The task is to find, among 16 crystals that contain oxygen, a crystal whose shear modulus is 36.53 GPa to within 4.00 GPa. Each candidate is calculated separately using Quantum ESPRESSO 7.5 with PBEsol.

Before choosing, I collected the formation energy of each candidate from earlier calculations, as shown in the following table.

```
candidate          structure  formation energy (eV/atom)
Cd2GeO4                I-42d                       −1.38
LaGaO3      cubic perovskite                       −2.73
BaNaSrClO6             F-43m                       −1.38
Ca6GeO8                Fm-3m                       −2.83
RbKTc2O8                 I-4                       −1.76
ZrHfSiGeO8               I-4                       −2.96
ZrHfTiGeO8               I-4                       −3.04
Ba3CdO4                Pm-3m                       −2.08
Sc3GaO                 Pm-3m                       −1.63
ZrGeO4                  Cmmm                       −2.54
ScAl2InO6              P-3m1                       −2.86
Si2CO6                    C2                       −2.21
CsRbBr2O6                R3m                       −0.72
GeO2                  P3_121                       −1.68
CaHfSO2               P4/mmm                       −2.75
SrZnO2                  R-3m                       −2.04
```

To choose the next candidate, I relied on earlier results for crystals that contain oxygen: in these, a higher formation energy mostly comes with a lower shear modulus. I started with ZrHfSiGeO8. Its shear modulus comes out as 99.74 GPa. Since the result is too high, I moved to GeO2, whose formation energy is higher at −1.68 eV/atom. The result is 24.26 GPa. Drawing a straight line through the two latest results suggests a formation energy of roughly −1.89 eV/atom. The closest remaining crystal is RbKTc2O8, at −1.76 eV/atom, which yields 10.36 GPa. The rule of thumb failed for RbKTc2O8, whose result moved away from the target. The formation energy alone does not settle it, so the search continues. Since the result is too low, I moved to Si2CO6, whose formation energy is lower at −2.21 eV/atom. The result is 63.36 GPa. From a linear estimate over the last two runs, the formation energy should be about −1.98 eV/atom. The closest remaining candidate is SrZnO2 at −2.04 eV/atom, which gives 13.99 GPa. A straight line through the last two results puts the target at a formation energy of about −2.12 eV/atom. Of the remaining candidates, Ba3CdO4 comes nearest (−2.08 eV/atom), and it gives 37.36 GPa. This is the crystal I was looking for, so the search ends after six runs.